# Adjusting the biaxial strain in the (11-20) plane to bring AlPO4 (P3_121) to a target volume per atom

Search for the biaxial strain in the (11-20) plane that brings the volume per atom of AlPO4 (P3_121) to 12.777 Å³, within 0.020 Å³, using r2SCAN calculations in VASP. The available settings are -2.4, -1.6, -0.8 and 0 %. No runs are possible between or beyond them.

At −2.4 % the result is 12.452 Å³.

−0.8 % next, because the value is too low and stretching a crystal usually gives it more volume. Result: 12.764 Å³. That meets the target of 12.777 Å³ within tolerance. No further runs needed.